The aim is to find the strain along [001] under uniaxial stress that brings the mean nearest-neighbour distance of Al6SbAs3P2 (Cm) to 2.4407 Å, to within 0.0009 Å. Each run is a calculation with PET-MAD-S 1.6 in UPET 0.3.1. Calculations are available only at -0.8, 0, +0.8 and +1.6 %.

Starting at 0 %, the result is 2.4346 Å. So far the value is too low. It is known that stretching a crystal usually moves its atoms apart, and this points to +1.6 % as the next setting. The calculation there gives 2.4465 Å. The last two runs, joined by a straight line, point to about +0.82 %. The nearest setting on offer is +0.8 %. It gives 2.4404 Å. The result is within the tolerance, and with that the search is complete after three runs.